The aim is to find, among 13 crystals that contain cadmium, one with an effective electron mass of 0.70 mₑ to within 0.02 mₑ. Candidates are calculated one after another using r2SCAN in VASP.

Earlier calculations give the band gap of each candidate, as listed below.

\begin{tabular}{lrr}
\hline
candidate & structure & band gap (eV) \\
\hline
Li2Ta2CdO7 & I4/mmm & 2.5 \\
MgCdHg2S4 & Pmm2 & 1.0 \\
Zn2CdTe3 & Cmc2\_1 & 1.6 \\
HfCdCu2S4 & I-42m & 1.5 \\
CdAg2I4 & I-42m & 2.2 \\
Mg3Cd2Se2S3 & R3m & 2.4 \\
MgZn2CdTe2Se2 & Cmm2 & 1.4 \\
Cd5Se4S & Imm2 & 1.1 \\
ZnCd5Te6 & P31m & 1.3 \\
ZnCdSiO4 & Imma & 2.3 \\
MgZnCd2S4 & Cm & 2.2 \\
CdZnS2 & R3m & 1.8 \\
CdPbTe2 & P3m1 & 1.1 \\
\hline
\end{tabular}

Among crystals that contain cadmium, a larger band gap has mostly gone with a larger effective electron mass in earlier results. The choice of candidate follows this. The first candidate is ZnCdSiO4, with a calculated effective electron mass of 0.30 mₑ. Because the last result is too low, Li2Ta2CdO7 is chosen next for its larger band gap, 2.5 eV. It yields 0.70 mₑ. The result matches the target of 0.70 mₑ within the tolerance, so this is the crystal that was looked for.